## In-plane stress of Al2SbP (R3m) as a function of biaxial strain in the (0001) plane

The question addressed here is which biaxial strain in the (0001) plane gives Al2SbP (R3m) an in-plane stress of −1.1 GPa, with a tolerance of 0.1 GPa. The answer is obtained from PBE calculations in VASP 6.6.1. The set of admissible settings is restricted to -1, -0.5, +0.5 and +1 %.

An initial calculation at +0.5 % yields 0.7 GPa. The present value is too high. As more stretching needs more tensile stress, the appropriate next setting is −1 %. The calculation at this setting gives −1.4 GPa. With the target bracketed by −1 % and +0.5 %, the setting −0.5 % between them is chosen next. The result is −0.7 GPa. Since −1 % and −0.5 % are neighbours and their results fall on either side of −1.1 GPa without meeting the tolerance, no further setting remains to be tried. Of the two, −1 % comes closest, with −1.4 GPa. Interpolating linearly gives an estimate of about −0.79 %.

The following table records every run described above, in the order of execution.

| strain (%) | in-plane stress (GPa) |
|---|---|
| 0.5 | 0.7 |
| −1 | −1.4 |
| −0.5 | −0.7 |